We want the transverse strain of TiCr2WC2 (P4mm) to be −0.223 %, give or take 0.020 %. The setting we change is the strain along [110] under uniaxial stress. Each run is a PET-MAD-S 1.6 calculation in UPET. The calculations can be done at -1.5, -0.75, +0.75 and +1.5 %. No other settings are available.

The first try is at +0.75 %, and it gives −0.106 %.

The last value was too high. Since a crystal that is stretched in one direction usually shrinks across it, the right move is toward +1.5 %. The result there is −0.214 %.

That is within the tolerance, so the search stops here.